Target strain normal to the plane of ZrRu (CsCl type): determination of the required biaxial strain in the (001) plane

The biaxial strain in the (001) plane at which the strain normal to the plane of ZrRu (CsCl type) reaches −1.9 % within 0.2 % is sought. It is determined by PBE calculations with VASP. Calculations can be carried out only at -3, -1.5, +1.5 and +3 %.

At −1.5 %, a value of 1.2 % is obtained. It is known that a crystal that is stretched in a plane usually gets thinner across it. With the current value too high, +3 % was therefore chosen next, and −1.8 % was obtained. This is within the tolerance, and the search ends.